We seek, among 10 point defects in crystals that contain nitrogen, a crystal whose substitution energy is 8.873 eV, to within 0.300 eV. Candidates are calculated one after another with PBEsol in Quantum ESPRESSO.

The change in volume per atom of each candidate has been calculated before. The table that follows reports these results.

| candidate | crystal structure | defect | change in volume (%) |
|---|---|---|---|
| ZrHfN2 | Pmma | Cl-doped, cell of 32 atoms | 2.842 |
| HfN | rock salt | P-doped, cell of 32 atoms | 3.342 |
| BN | wurtzite | Ge-doped, cell of 36 atoms | 4.819 |
| AlGa3PN3 | P3m1 | Hg-doped, cell of 32 atoms | 1.693 |
| Ga4As3N | P-43m | Se-doped, cell of 32 atoms | 0.466 |
| ScN | rock salt | Pb-doped, cell of 32 atoms | 1.513 |
| Si3Ge3N8 | Pm | S-doped, cell of 28 atoms | 4.625 |
| Hf2CN | P2/m | S-doped, cell of 24 atoms | 3.721 |
| NbN | WC type | O-doped, cell of 36 atoms | 0.115 |
| TaW2MoN4 | P-3m1 | V-doped, cell of 32 atoms | -1.194 |

The choice is guided by a trend seen in earlier results for point defects in crystals that contain nitrogen. In these, the substitution energy is mostly higher where the change in volume per atom is larger.

Starting with Se-doped Ga4As3N, we obtain -0.618 eV. The result falls short of the target. We therefore turn to S-doped Si3Ge3N8, whose change in volume per atom of 4.625 % is larger. Its value is 4.243 eV. This is too low, so a crystal with a larger change in volume per atom comes next. It is Ge-doped BN, with a change in volume per atom of 4.819 %, and it gives 8.804 eV. With this result the target is met within the tolerance. This crystal is the answer, and the search took three runs.